Target volume per atom of PdPt2IrSi4 (Pm): search over biaxial strain in the (010) plane

Which biaxial strain in the (010) plane gives PdPt2IrSi4 (Pm) a volume per atom of 14.59 Å³, within 0.01 Å³? This is determined with LDA in SIESTA. The available settings are limited to -1, 0, +1 and +2 %.

A first run at 0 % yields 14.40 Å³. The value so far is too low. Since stretching a crystal usually gives it more volume, the next run uses +1 %, which gives 14.50 Å³.

Taking the last two runs as a straight line, the target falls at about +1.9 %. The closest setting available, +2 %, yields 14.59 Å³. The result is within the tolerance, and the search stops.